At which pressure does BN (P6_3/mmc) attain a lattice parameter c of 6.3929 Å within 0.0200 Å? I address this question with rev-vdW-DF2 in Quantum ESPRESSO. For this question I was limited to 0, 1, 2 and 4 GPa.

I begin at 0 GPa, where I find 6.5678 Å. At this point my result was too high. It is known that pressure usually shortens the lattice parameters, so the next setting I chose was 1 GPa, and it yielded 6.4067 Å. This matches the target of 6.3929 Å within the tolerance, so I stopped the search after two runs.